# Screening crystals of space group Ia-3 for a prescribed volume per atom

A crystal with a volume per atom of 22.203 Å³ within 0.700 Å³ is sought among 12 crystals of space group Ia-3. The calculations, performed one candidate at a time, employ PBE in VASP.

Known values of mean atomic mass for the candidates are given below.

| candidate | mean atomic mass (u) |
|---|---|
| Ga2O3 | 37 |
| Si | 28 |
| In2O3 | 56 |
| Sn | 119 |
| Mg3P2 | 27 |
| In2Se3 | 93 |
| In2S3 | 65 |
| Ge | 73 |
| Al2O3 | 20 |
| V2O3 | 30 |
| La2O3 | 65 |
| Cd3As2 | 97 |

Within crystals of space group Ia-3, a higher mean atomic mass has mostly been found together with a larger volume per atom in previous results, and this observation informs which candidate is examined next.

The first candidate is Al2O3, with a calculated volume per atom of 9.044 Å³. This result is too low, so a crystal with a higher mean atomic mass is chosen next: Ge, with a mean atomic mass of 73 u. It gives 21.945 Å³. Its result meets the target of 22.203 Å³, so this is the crystal that was looked for.